### Tuning the minimum direct gap of MgZnSeS (P3m1) by pressure

Calculations with r2SCAN, performed in VASP 6.6.1, are used to determine the pressure at which the minimum direct gap of MgZnSeS (P3m1) equals 2.584 eV to within 0.020 eV. Within this study, a crystal can be evaluated at 0, 1.5, 3 and 6 GPa only.

The initial setting is 0 GPa. This gives 2.494 eV.
The initial calculation was made at an extreme setting and produced a value below the target. This leaves only settings on one side, and the search proceeds to 3 GPa, for which the result is 2.679 eV.
Drawing a straight line through the two most recent points, one expects the target at roughly 1.5 GPa. The run at 1.5 GPa, the nearest available setting, gives 2.590 eV.
This is within the tolerance around the target, and no further runs are needed. The search required three runs in total.